Using HSEsol in VASP 6.6.1, we calculate the minimum direct gap of 11 crystals of space group R3m one after the other until one reaches 5.02 eV within 0.20 eV. The crystal structures used here come from an earlier relaxation with PBEsol. For every candidate the mean atomic mass is already known. The table gives it.

\begin{tabular}{lr}
\hline
candidate & mean atomic mass (u) \\
\hline
Al3Ga4P7 & 41.2 \\
Ge4SnTe4Se & 99.9 \\
Cd3Hg2Se3S2 & 103.9 \\
ScInN2 & 46.9 \\
BaSrHf2O6 & 67.8 \\
ZnCd3SeS3 & 72.2 \\
Al2O3 & 20.4 \\
SrTiO3 & 36.7 \\
KBrO3 & 33.4 \\
GaAlP2 & 39.7 \\
CsGeBr3 & 89.1 \\
\hline
\end{tabular}

The choice of the next candidate follows a trend seen in earlier results for crystals of space group R3m: a higher mean atomic mass mostly comes with a smaller minimum direct gap. The first candidate is GaAlP2, and its minimum direct gap comes out as 2.81 eV. Since the result falls short of the target, the next candidate has a lower mean atomic mass. We take KBrO3 (33.4 u) and find 4.97 eV. Here the result agrees with the target of 5.02 eV, which identifies this crystal as the one sought.